## Screening crystals that contain titanium for a target Debye temperature

Using PET-OMAD-S in UPET, I went through 11 crystals that contain titanium one at a time to find one with a Debye temperature of 406.59 K, allowing 20.00 K. Each candidate's mean atomic mass was known in advance and is given here.

```
candidate         structure  mean atomic mass (u)
Ti2WMoSi4              Pmm2                    61
ZrTi4N5                R-3m                    35
Ti3TaSi2Ge2            Pmmm                    66
Ti3Hg            Cu3Au type                    86
HfTiB4                 Immm                    45
TiAl3            Cu3Au type                    32
Ti3CN2                 C2/m                    31
ZrHfTi2Si4Ge4            C2                    64
HfTi3Ni4Sn4           P-43m                    86
HfTi3Si8               Pmm2                    46
TiPtSi         half-Heusler                    90
```

Among crystals that contain titanium, earlier results showed mean atomic mass and Debye temperature mostly moving in opposite directions: a higher mean atomic mass usually meant a lower Debye temperature. This guided the choice.

1. My first pick was HfTiB4, with a result of 818.43 K.
2. The result was above the target, so the next candidate needed a higher mean atomic mass. I chose Ti3Hg (86 u), which gave 266.70 K.
3. The result fell short, so the next pick was Ti3TaSi2Ge2, which has a lower mean atomic mass (66 u). That gave 339.33 K.
4. From a linear estimate based on the last two results, the target corresponded to a mean atomic mass of roughly 47 u. The closest remaining candidate was HfTi3Si8, at 46 u, which gave 582.53 K.
5. A linear estimate from the previous two results put the target at a mean atomic mass near 60 u. Next was Ti2WMoSi4, whose mean atomic mass of 61 u was the closest left, and it came out at 414.98 K.

The result was within the tolerance, so the search among the crystals ended here after five runs.